## Search over pressure for a target lattice parameter c in KScSn2O6 (P4/mmm)

We asked at which pressure the lattice parameter c of KScSn2O6 (P4/mmm) reaches 7.972 Å, to within 0.008 Å, and answered this with PBEsol calculations in GPAW. Only the settings 0, 4, 8 and 12 GPa are accessible in these calculations.

A first run at 0 GPa gives 8.030 Å. At this point the value is too high. It is known that pressure usually shortens the lattice parameters. Following this, we chose 4 GPa, which gives 7.974 Å. At 4 GPa, the result of 7.974 Å lies within the tolerance, and the search ends after two runs.